For K4Cd2CS2 (P4/mmm), the pressure was varied to bring the density to 3.29 g/cm³, within 0.01 g/cm³. Each run was a PBE calculation in VASP. For this question, the available settings were 0, 0.5, 1, 1.5 and 2 GPa, and each run used one of these values.

I started at 0 GPa, which gave 3.01 g/cm³. At this point the value was too low. From physics, pressure raises the density. Following this, 1 GPa was run next and gave 3.16 g/cm³.

The last two runs, joined by a straight line, pointed to about 1.87 GPa. Since the nearest available setting was 2 GPa, the run was made there. It gave 3.29 g/cm³. This result was close enough to the target of 3.29 g/cm³, and the search was stopped after three runs.